Goal: find the thickness of a film with (0001) faces at which the band gap of AlGaO3 (R-3) reaches 3.464 eV, within 0.020 eV. Calculated with WC in GPAW. Crystal structures: relaxed with PBE first. The values here were calculated on those. We can compute at 4.5, 8.9, 13.4 and 17.9 Å and at no other settings.

Started at 4.5 Å. Result: 2.717 eV. The first run used the setting at one end of the range. Its value was too low. Only settings on one side are left, so 13.4 Å is next. It gives 3.510 eV. Between 4.5 Å and 13.4 Å, then. Ran 8.9 Å. Result: 3.466 eV. Close enough to 3.464 eV. Search done after three runs.